# A target effective electron mass among crystals of space group Cc

Which of 17 crystals of space group Cc has an effective electron mass of 1.902 mₑ, within 0.070 mₑ? We compute the effective electron mass one candidate at a time with PBE in Quantum ESPRESSO.

Below are the band gaps of the candidates, as found in earlier calculations.

| candidate | band gap (eV) |
|---|---|
| ZrSiN2O | 3.351 |
| SrLiB3S6 | 2.886 |
| Ge2SiN4 | 2.365 |
| AlInO3 | 2.272 |
| NaHgAsS3 | 1.662 |
| GaCuSeS | 0.329 |
| BaLiB3S6 | 2.804 |
| BaSeS | 1.071 |
| TaSbO5 | 2.086 |
| Si2PbN4 | 0.749 |
| GeSeS | 1.781 |
| Cu3I2Br | 0.857 |
| Si3Ge3N8 | 3.244 |
| GaP3O9 | 4.871 |
| NbAsO5 | 1.953 |
| NbBiO5 | 0.704 |
| AlAgTeSe | 1.005 |

The choice is guided by earlier results for crystals of space group Cc: where the band gap is larger, the effective electron mass is mostly larger.

For BaSeS, the first candidate, the result is 0.315 mₑ. Too low. Next is ZrSiN2O, with the larger band gap of 3.351 eV, giving 2.270 mₑ. A straight line through the last two results puts the target at a band gap of about 2.922 eV. Closest among those left is SrLiB3S6 (2.886 eV), which gives 1.937 mₑ. SrLiB3S6 reaches 1.937 mₑ, which meets the target.